We wanted to find the share of Ni replaced by Pt at which YNiSb (half-Heusler) had a longitudinal speed of sound of 4.062 km/s, give or take 0.020 km/s. For that we ran SevenNet-l3i5 in SevenNet 0.13.0. Only the settings 0, 25, 50, 75 and 100 % are admissible for the calculations.

We opened with a run at 50 %. It returned 4.184 km/s.
That was too high, and from one run we could not tell which way to move, so we ran a second one at 0 %. It gave 4.613 km/s.
Joining the last two results with a straight line pointed to about 64 % for the target. The run at 75 %, the nearest available setting, gave 4.073 km/s.
This was close enough to 4.062 km/s, so no further runs were needed.

All of the runs from above are collected in the table below, first to last.

```
share replaced (%)	longitudinal speed of sound (km/s)
50	4.184
0	4.613
75	4.073
```